Search for a target minimum optical phonon frequency among crystals of space group P-43m

Using PBE in VASP, the minimum optical phonon frequency is calculated for candidates from a set of 9 crystals of space group P-43m, one after another, until one reaches 483 cm⁻¹ within 10 cm⁻¹. The table lists each candidate together with its mean atomic mass, which is already known.

| candidate | mean atomic mass (u) |
|---|---|
| TaCu3Se4 | 85.9 |
| Cd4Te3Se | 113.9 |
| Y3ZnTlP4 | 73.4 |
| B4PN3 | 14.5 |
| Na3CuCl4 | 34.3 |
| Al3InSb4 | 85.4 |
| B4P3N | 18.8 |
| TaCu3Te4 | 110.2 |
| TaCu3S4 | 62.5 |

Among crystals of space group P-43m, a higher mean atomic mass has mostly gone with a lower minimum optical phonon frequency in earlier results, and the search makes use of this.

1. Starting with Y3ZnTlP4, the search obtains a minimum optical phonon frequency of 50 cm⁻¹.
2. Because the last result is too low, the search moves to a crystal with a lower mean atomic mass, namely B4PN3 (14.5 u). The result is 481 cm⁻¹.

That result is within the tolerance, so this is the crystal that was sought.